Determining the thickness of a film with (100) faces needed for a given mean nearest-neighbour distance of NbWSi4 (C2/m)

We wish to determine the thickness of a film with (100) faces that brings the mean nearest-neighbour distance of NbWSi4 (C2/m) to 2.572 Å, to within 0.003 Å. The calculations are made in MACE with MACE-MPA-0. The available settings are limited to 4, 8, 12.1 and 16.1 Å, and the answer must be sought among these.

Our starting point is 4 Å, which gives 2.549 Å. With the first run at an end of the range and its result too low, the remaining candidates lie on one side. 12.1 Å is run next and gives 2.596 Å. Since the results at 4 Å and 12.1 Å enclose the target, the next run is at 8 Å, between the two. The result is 2.574 Å. This lies within the tolerance, and we stop the search at this point.

All of the calculations described above are gathered below, listed in the order in which they were made.

```
thickness (Å)  mean nearest-neighbour distance (Å)
4                                            2.549
12.1                                         2.596
8                                            2.574
```